The aim was to find, among 14 crystals that contain boron, a crystal whose minimum direct gap is 8.862 eV to within 0.200 eV. Each candidate was calculated separately using r2SCAN+SOC in the unnamed code. The volume per atom of each candidate is known from earlier calculations and is listed below.

```
candidate,structure,volume per atom (Å³)
TlCu2BSe4,I-4,21.01
InBN2,R3m,10.55
YB3O6,Ibam,9.79
AgBSe2,I-42d,19.11
ScBN2,R3m,10.00
ScAl2BN4,P3m1,10.31
K2ScBO4,F-43m,15.10
ScGa2BN4,P3m1,10.83
B4C,R-3m,7.37
K2GaBO4,F-43m,13.43
BN,wurtzite,5.90
B3SbAsP,P3m1,14.44
ScB3N4,P-43m,7.80
InCu2BSe4,I-4,20.58
```

The choice of the next candidate is guided by earlier results for crystals that contain boron, in which a larger volume per atom mostly coincided with a smaller minimum direct gap.

1. The calculation for K2GaBO4, the first candidate, gives 4.216 eV.
2. Since the result is below the target, I chose a crystal with a smaller volume per atom, namely BN (5.90 Å³), which gave 8.995 eV.

This crystal is accordingly the one that was being looked for, and no further candidates need to be examined.